In this example we wanted to know at which biaxial strain in the (0001) plane the in-plane stress of WSe2 (P6_3/mmc) reached 4.39 GPa, within 0.50 GPa. We answered this with PBE+D3(BJ) calculations in GPAW. We restricted ourselves to -2, -1, +1 and +2 %, because no calculations could be carried out at any other setting.

We began with a run at -2 %, which gave -5.09 GPa.

We were too low at this stage. Since more stretching needs more tensile stress, we moved to +1 %, on the side that should correct this. That run gave 2.26 GPa.

Using a linear estimate from the last two runs, we expected the target at about +1.9 %. The run at +2 %, the nearest available setting, gave 4.36 GPa.

This was within the tolerance, so the search stopped here.